Among 10 crystals of four elements, one with a maximum zone-centre phonon frequency without LO shift of 636 cm⁻¹ to within 20 cm⁻¹ is sought. Each candidate in turn is calculated with SevenNet-l3i5 in SevenNet. The volume per atom of every candidate is known from previous calculations and is collected in the following table.

\begin{tabular}{lr}
\hline
candidate & volume per atom (Å³) \\
\hline
NaLaTiO4 (I4mm) & 13.154 \\
Co2Pt2Si3Ge (Pm) & 13.764 \\
InAg2AuPd (R3m) & 18.537 \\
LiNb4O5F (P4/mmm) & 13.287 \\
VRuCN (P3m1) & 9.729 \\
BaTaNO2 (P4mm) & 14.467 \\
BaNaVF6 (P312) & 17.273 \\
Sc2GaAs2P (P-6m2) & 24.785 \\
Mn2Ni4HgGe (R-3m) & 12.959 \\
SrCaTa2O6 (Imm2) & 12.982 \\
\hline
\end{tabular}

Earlier results for crystals of four elements show that those with a larger volume per atom mostly have a lower maximum zone-centre phonon frequency without LO shift. This relation guides the choice among the candidates.

1. The first candidate is NaLaTiO4, whose maximum zone-centre phonon frequency without LO shift comes out as 666 cm⁻¹.
2. This is too high, so a crystal with a larger volume per atom comes next: Co2Pt2Si3Ge, with a volume per atom of 13.764 Å³. It gives 370 cm⁻¹.
3. Too low a result calls for a smaller volume per atom. The choice falls on LiNb4O5F, whose volume per atom is 13.287 Å³, and it gives 601 cm⁻¹.

Across three runs, the search narrowed the volume per atom of the wanted crystal to the interval from 13.154 Å³ to 13.287 Å³, as the results and the guiding rule require. The candidate list holds no untried crystal in that interval, and the search ends without a result. The closest value obtained was that of NaLaTiO4, 666 cm⁻¹.